The goal is to find, among 13 crystals that contain zirconium, one with a Young's modulus of 143.38 GPa to within 10.00 GPa. We compute the Young's modulus candidate by candidate, using PET-OMat-S in UPET 0.3.1. We can write down the formation energy for each candidate, since earlier calculations already give it:

| candidate | structure | formation energy (eV/atom) |
|---|---|---|
| Zr3Hf2Ga | P-6m2 | -0.109 |
| ZrHfTa2Si4 | Pm | -0.655 |
| ZrMnSi2 | Pmn2_1 | -0.572 |
| ZrNbCu2 | Amm2 | 0.026 |
| ZrN | rock salt | -1.816 |
| Zr2TaN3 | P-3m1 | -1.531 |
| ZrWSiN | R3m | -0.439 |
| ZrNiH2 | Cmmm | -0.336 |
| ZrGeN2 | P4/mmm | -0.568 |
| ZrCo6SiGe5 | P6mm | -0.361 |
| ZrHf6TiN8 | Fm-3m | -1.799 |
| ZrHfTaN3 | P2_1/m | -1.533 |
| ZrVN2 | R-3m | -1.349 |

Because earlier results for crystals that contain zirconium show a higher formation energy mostly paired with a lower Young's modulus, the formation energy guides which candidate to try.

First up is ZrMnSi2, at 204.09 GPa. The value is too high. A crystal with a higher formation energy is taken next, Zr3Hf2Ga (-0.109 eV/atom), and gives 118.02 GPa. If the change between the last two results were linear, the target would sit at a formation energy of about -0.245 eV/atom. Among those left, ZrNiH2 is closest at -0.336 eV/atom. It gives 138.09 GPa. Here we have it: this crystal is the one we wanted.